Calculations with SevenNet-0+D3(BJ), run in SevenNet, were set up to find the share of Al replaced by In at which the Young's modulus of GaAlN2 (P3m1) reached 163.6 GPa, give or take 5.0 GPa. Only a fixed set of settings was available for the simulations: 0, 33.3, 66.7 and 100 %.

The first run, at 0 %, gave 256.4 GPa.

An extreme setting opened the search and produced a value above the target. The next step therefore went the only way left, to 66.7 %, where the result was 200.8 GPa.

That step went the right way but not far enough, so the next run was at 100 %, further on. It gave 166.1 GPa.

At 100 %, with 166.1 GPa, the target of 163.6 GPa was met. The search took three runs.

The following table gathers the runs described so far, from first to last.

```
share replaced (%)  Young's modulus (GPa)
0                                   256.4
66.7                                200.8
100                                 166.1
```